**Elastic constant C12 as a selection criterion for crystals of space group I4/mmm that contain phosphorus**

The aim is to identify which of 8 crystals of space group I4/mmm that contain phosphorus has an elastic constant C12 of 92.6 GPa within 4.0 GPa. Candidates are calculated one after another with PBEsol in VASP. Values of formation energy from earlier calculations are given for each candidate in the following table.

| candidate | formation energy (eV/atom) |
|---|---|
| Li2P2C | 0.0435 |
| YRu2P2 | -1.1090 |
| LiCu2P2 | -0.3605 |
| BaRh2P2 | -1.0318 |
| Ca2ZnP2 | -0.8333 |
| CaRu2P2 | -0.9747 |
| LaRu2P2 | -1.0896 |
| Sr2ZnP2 | -0.8372 |

Earlier results for crystals of space group I4/mmm that contain phosphorus show that those with a higher formation energy mostly have a lower elastic constant C12. This is used to guide the choice of candidates. As the first candidate, BaRh2P2 is calculated, and its elastic constant C12 comes out as 78.3 GPa. The last result falls short of the target. A candidate with a lower formation energy is therefore calculated: YRu2P2 (-1.1090 eV/atom), which yields 135.6 GPa. From the last two results, a linear estimate points to a formation energy of roughly -1.0511 eV/atom. Among those left, LaRu2P2 is closest with -1.0896 eV/atom. It returns 123.2 GPa. The search was ended at this stage. According to the guiding rule and the values computed so far, a formation energy between -1.0896 eV/atom and -1.0318 eV/atom would be required. None of the untried candidates has a formation energy in that range. The closest value, 78.3 GPa, was obtained for BaRh2P2.